Finding the pressure that gives SrSnO3 (I4/mcm) a wanted minimum direct gap

For SrSnO3 (I4/mcm), we look for the pressure that brings the minimum direct gap to 3.91 eV, within 0.02 eV. Each setting is calculated with LMBJ, using VASP 6.6.1. Before these calculations, the structures had been relaxed with HSE06. Only the following settings can be run: 0, 1.5, 3 and 6 GPa.

At 0 GPa the result is 3.66 eV.

First run: extreme setting, value too low. Only the settings on one side remain, so 1.5 GPa comes next. Result: 3.78 eV.

The linear estimate from the last two runs is about 3.1 GPa. The nearest setting that can be used is 3 GPa. It gives 3.90 eV.

This is within the tolerance, so the search stops here.